Worked example: finding the pressure at which Ti3NbSi2Ge2 (Pmmm) reaches a chosen lattice parameter c

We want the pressure that brings the lattice parameter c of Ti3NbSi2Ge2 (Pmmm) to 7.467 Å, with a tolerance of 0.002 Å. To find it, we run calculations with PBEsol in Quantum ESPRESSO 7.5 at several settings. Only the settings 0, 2.5, 5 and 7.5 GPa are open to us, so we work with these.

Our first try is at 0 GPa, and it comes out at 7.511 Å.

The current value is too high, and pressure usually shortens the lattice parameters. Both together point to 5 GPa as the next setting. Running it gives 7.481 Å.

Using a linear estimate through the last two points gives about 7.3 GPa. The nearest setting is 7.5 GPa, and there the value is 7.467 Å.

We are within the tolerance now, and the search stops.